The task is to find the pressure at which the shortest interatomic distance of FeGe (rock salt) reaches 2.439 Å, within 0.010 Å. We answer this with r2SCAN calculations in the unnamed code. Calculations are limited to this set: -2, -1, 0, 1.8, 4.2, 9, 18, 30, 45 and 60 GPa.

Our starting point is -2 GPa, with a result of 2.531 Å.

It helps to remember that pressure usually brings the atoms closer together. Our value is too high, so -1 GPa is the next setting on the right side, and it gives 2.521 Å.

A linear estimate from the last two runs points to about 7.2 GPa. We take 9 GPa, the closest available setting, and get 2.437 Å.

That falls within the tolerance, so the search is finished.

The table below lists every run described above, in the order in which it was made.

| pressure (GPa) | shortest distance (Å) |
|---|---|
| -2 | 2.531 |
| -1 | 2.521 |
| 9 | 2.437 |